### Search for a given volume per atom among crystals that contain selenium

Among 16 crystals that contain selenium, one with a volume per atom of 13.0 Å³, within 0.5 Å³, was sought. Candidates were calculated one after another with rev-vdW-DF2, using VASP 6.6.1. The mean atomic mass was already known for each candidate and is listed below.

```
candidate	structure	mean atomic mass (u)
Sn6SeS5	Amm2	79.3
WMo3Te6Se2	P-6m2	116.3
Ge8Te3Se4S	Pm	82.0
Cr2TeSe2	R3m	77.9
P8Se11O	P1	56.6
Bi6Te7Se2	C2/m	153.7
WSn2Se3S3	P3m1	83.8
VWSe4	P-6m2	91.8
Co2SeSO	P-6m2	49.0
BiSbTe2Se	Pm	133.0
WMoSeS3	R3m	75.8
Sn3Se4S2	Cm	81.8
InSbTe2Se	R3m	114.2
TiPtSe4	P2_1/m	93.1
ReMoTeSe3	P3m1	107.8
PtSnSe3S	C2/m	97.1
```

Among crystals that contain selenium, a higher mean atomic mass had mostly gone with a larger volume per atom in earlier results. The choice was guided by this. The search began with TiPtSe4, which gave 21.8 Å³. Too high. The search moved to a lower mean atomic mass and chose Co2SeSO, at 49.0 u, which gave 13.2 Å³. This was the crystal sought, and the search ended after two runs.